This entry searches for the biaxial strain in the (001) plane at which the minimum direct gap of Ga5As3P2 (I-4m2) is 1.106 eV, allowing 0.005 eV. LDA calculations in VASP 6.6.1 supply the values. The calculations can be set up at -2.4, -1.6, -0.8 and 0 %, and at no other settings.

The run at 0 % comes out at 1.001 eV.

Only one direction is open now. The first run used the setting at the edge of the range and fell short, so the next run uses -1.6 %. Its result is 1.073 eV.

Linearly, the last two runs point to about -2.33 %. The run at -2.4 %, as close as the settings allow, gives 1.103 eV.

This lies within the tolerance of the target, so the search ends here.